We want to find, among 12 films with (001) faces, one whose electron affinity is 3.1 eV to within 0.2 eV. Each candidate is calculated in turn with PBEsol in GPAW 26.7.0. The table below lists the band gap of each candidate, taken from earlier calculations.

```
candidate,crystal structure,film,band gap (eV)
RbBr(001),rock salt,13.6 Å,4.258
CdS2(001),Pa-3,6.3 Å,1.161
LuVO4(001),I4_1/a,5.5 Å,2.932
Si(001),diamond,"4.1 Å, H-capped",2.066
AgO(001),I4_1/a,11.5 Å,0.265
MgHf2O5(001),Cmcm,10.4 Å,3.652
In2O3(001),C2/m,13.2 Å,0.784
KF(001),rock salt,16.0 Å,5.365
LiSbS2(001),C2/c,8.2 Å,0.446
TaNO(001),P2_1/c,10.2 Å,1.767
TeO2(001),P4_32_12,11.2 Å,3.042
BiAsO4(001),I4_1/a,5.8 Å,2.658
```

In earlier results for films with (001) faces, the band gap and the electron affinity mostly move in opposite directions, those with a larger band gap having a smaller electron affinity. We follow this trend in choosing.

The search opens with AgO(001), whose electron affinity is 5.6 eV.

The value lies above the target, so the next candidate should have a larger band gap. We choose BiAsO4(001) (2.658 eV) and obtain 4.6 eV.

Since the result is too high, we move to RbBr(001), whose band gap of 4.258 eV is larger. Its result is 1.6 eV.

Following a straight line through the previous two results leads to a band gap of about 3.458 eV, so the next candidate is MgHf2O5(001), at 3.652 eV. It gives 1.8 eV.

That falls short, so a crystal with a smaller band gap is next. For LuVO4(001), with a band gap of 2.932 eV, we find 4.5 eV.

A linear estimate from the last two results suggests a band gap near 3.305 eV. The closest remaining candidate is TeO2(001), at 3.042 eV, which yields 3.1 eV.

The result agrees with 3.1 eV within the tolerance, so this is the crystal that was sought.